The question here is which biaxial strain in the (010) plane brings the volume per atom of Fe2NiPt (Pmmm) to 12.80 Å³, within 0.02 Å³. I ran MACE-MPA-0 in MACE to find it. The available runs cover -1.6, -0.8, 0, +0.8 and +1.6 % and nothing in between.

The first run, at 0 %, gives 12.87 Å³.

With the value too high, I used what is known from physics: stretching a crystal usually gives it more volume. That pointed me to −0.8 %, and the run gave 12.79 Å³.

That is close enough, so no further runs were needed.